The question here is which biaxial strain in its plane brings the film height of HfTaSe2S2 (single layer) to 3.18 Å within 0.01 Å. It is answered with PET-OMat-S calculations in UPET. The choice is limited to 0, +1.2, +2.4 and +4.8 %, because runs were possible only at these settings.

At 0 %, the first calculation gives 3.32 Å.

With the first run at the limit of the range and its value too high, only the settings on the far side were left to try. +2.4 % came next and gave 3.25 Å.

A straight line through the last two runs reaches the target at about +4.8 %. The nearest available setting is +4.8 %, which gives 3.18 Å.

This is within the tolerance, so the search ended after three runs.